This search covers 10 crystals that contain gallium, and the aim is an elastic constant C11 of 99 GPa within 2 GPa. Candidates are calculated one by one with vdW-DF-cx in SIESTA 5.4.2.

From earlier calculations, the formation energies of the candidates are as follows.

```
candidate,structure,formation energy (eV/atom)
GaInTe2,P-6m2,-0.30
Sc2AlGaN4,P4/mmm,-1.57
GaIn3Sb2As2,R3m,-0.13
GaInS2,P-6m2,-0.74
Ga3InTe2Se2,P3m1,-0.42
Sc2GaInS6,R3,-1.48
GaS,R-3m,-0.78
GaInS2,R3m,-0.68
GaTlSb2,P-4m2,0.06
Sc2GaInSe6,R3,-1.11
```

The choice draws on earlier results for crystals that contain gallium: those with a higher formation energy mostly show a lower elastic constant C11.

For Sc2GaInS6, the first candidate, the elastic constant C11 comes out as 125 GPa. This is too high, so a crystal with a higher formation energy is next: Sc2GaInSe6, with −1.11 eV/atom. It gives 100 GPa. That value lies close enough to 99 GPa, and this crystal ends the search after two runs.